The question is at which share of Cd replaced by Al the lattice parameter b of Zn2Cd4Te3Se3 (Cm) reaches 4.518 Å, within 0.005 Å. I answered it with PBE calculations in VASP. Settings other than 0, 8.33, 12.5 and 25 % cannot be run.

At 0 %, the first run gives 4.413 Å.

With the first run at the limit of the range giving a value that was too low, every remaining setting lies on one side of it. Next in line was 8.33 %, which gave 4.431 Å.

Since the last step helped but not enough, the next setting is 12.5 %, which gives 4.441 Å.

Right direction, too short a step. Going further, to 25 %, gives 4.518 Å.

This lies within the tolerance of the target, which ends the search.